Exercise: setting the minimum direct gap of Ge2SiN4 (Cc) by changing the shear strain between [010] and [001]

At which shear strain between [010] and [001] does the minimum direct gap of Ge2SiN4 (Cc) reach 4.278 eV, within 0.004 eV? We answer this with HSE06@PBE calculations in GPAW. All calculations start from structures relaxed beforehand with r2SCAN. The available runs cover 0, +1.12, +2.25 and +3.38 %, and no other settings.

The first run, at 0 %, gives 4.301 eV.

Our first run sat at the end of the range of settings, and its value came out too high. Only settings on one side remain, so we try +1.12 % next, which gives 4.276 eV.

We are within the tolerance now, so the search stops here after two runs.

By interpolation, the setting for exactly 4.278 eV is about +1.03 %.